At what strain along [100] under uniaxial stress does the band gap of Si2GeSnO8 (Cmm2) reach 2.55 eV, within 0.01 eV? To be settled by RPBE+D3 calculations in GPAW. The crystal structures used here come from relaxations done with PBEsol. Possible settings for the runs: 0, +1.2, +2.4 and +3.6 % only.

The first calculation, at +1.2 %, comes out at 2.47 eV.

The value is too low, but a single run gives no direction. Tried 0 % next and got 2.55 eV.

Inside the tolerance, so search finished. Total: two runs.